Calculations with LDA in CP2K 2026.2 are performed on one candidate at a time to find which of 17 crystals that contain silicon has an elastic constant C12 of 164 GPa, within 4 GPa.

The volume per atom of each candidate, known from earlier calculations, is listed in the following table.

| candidate | structure | volume per atom (Å³) |
|---|---|---|
| TiSiS4 | P-4m2 | 20.6 |
| Si7Sn | P-43m | 21.0 |
| Zn2SiGeP4 | I-4 | 18.7 |
| SiGe7 | P-43m | 21.5 |
| Si5Ge3Sn2 | R3m | 22.5 |
| Si5C | P3m1 | 16.1 |
| Si5Pb | P3m1 | 21.9 |
| Ag2HgSiTe4 | I-42m | 30.2 |
| CoSi2 | fluorite | 12.2 |
| MoSiGe | I4mm | 13.8 |
| ZnAl2SiAs4 | I-42m | 21.6 |
| Si2SnC | I-42d | 16.2 |
| SiSnSb2 | R3m | 33.6 |
| ZrSiTe | P4/nmm | 20.5 |
| SiSn | R-3m | 25.7 |
| SiGeO4 | F-43m | 18.3 |
| SiGe | R-3m | 20.6 |

In earlier results for crystals that contain silicon, crystals with a larger volume per atom were mostly found to have a lower elastic constant C12, and this was taken into account in choosing the next candidate.

A value of 65 GPa is found for the first candidate, Si2SnC. This result is too low, so a crystal with a smaller volume per atom is taken next: MoSiGe, with a volume per atom of 13.8 Å³. It gives 112 GPa. The result lies below the target. Accordingly, CoSi2, whose volume per atom of 12.2 Å³ is smaller, is calculated next and gives 164 GPa. The target of 164 GPa is reached within the tolerance, and the search was completed after three runs with this crystal.